For Cr2SI2O (Pmm2), the aim is to find the pressure at which the lattice parameter b comes to 4.3484 Å within 0.0020 Å. Calculations with rev-vdW-DF2, carried out in VASP, settle the matter. It should be kept in mind that the available settings are restricted to 0, 1, 2 and 3 GPa, and no calculation can be performed between or beyond them.

We begin at 0 GPa, where the calculation gives 4.3926 Å. It is known that pressure usually shortens the lattice parameters. With the current value too high, this fixes the side on which the search must continue, and the run with 1 GPa returned 4.3748 Å. Moving on in the same direction, as the last step did not go far enough, we reach 2 GPa, where the calculation gives 4.3605 Å. Drawing a straight line through the last two points, one expects the target near 2.8 GPa. The run at 3 GPa, the nearest setting to this, yields 4.3470 Å. That is close enough to 4.3484 Å, so no further run is needed.